## Locating a crystal with a chosen cohesive energy among crystals that contain aluminium

Aim of this experiment: find, among 11 crystals that contain aluminium, one with a cohesive energy of 4.78 eV/atom (tolerance 0.09 eV/atom). Method: RPA@HF in VASP 6.6.1, one candidate after the other. The crystal structures had been relaxed with r2SCAN before these calculations.

For every candidate, the mean atomic mass is known beforehand. It is given in the following table.

```
candidate   structure  mean atomic mass (u)
GaAlN2         Pmc2_1                  31.2
LiAlO2       P4_12_12                  16.5
Al6AsN5          P31m                  25.6
AlPSe2S2           C2                  46.7
Al2O3            R-3c                  20.4
AlAgSe2          P3m1                  73.2
Li3Al2GaO6         Cm                  20.0
AlInAsP          P3m1                  61.9
AlN         NiAs type                  20.5
AlCuO2           R-3m                  30.6
BeAl2SiAs4      I-42m                  48.8
```

For crystals that contain aluminium, earlier results indicate that the cohesive energy is mostly lower when the mean atomic mass is higher. The next candidate is chosen with this in mind.

The first calculation, for LiAlO2, gives 5.38 eV/atom. Since we are above the target, we move to a higher mean atomic mass. Al6AsN5, at 25.6 u, gives 4.96 eV/atom. From a linear estimate through the two most recent results, the target should lie at a mean atomic mass of about 29.5 u. The next candidate is AlCuO2, with 30.6 u, and it gives 5.05 eV/atom. The result for AlCuO2 moved away from the target, against the rule of thumb. So the mean atomic mass is not all that counts. We continue the search. We are above the target and go to a higher mean atomic mass: the calculation for GaAlN2, with a mean atomic mass of 31.2 u, yields 4.80 eV/atom. That meets the target of 4.78 eV/atom, so the search stops with this crystal.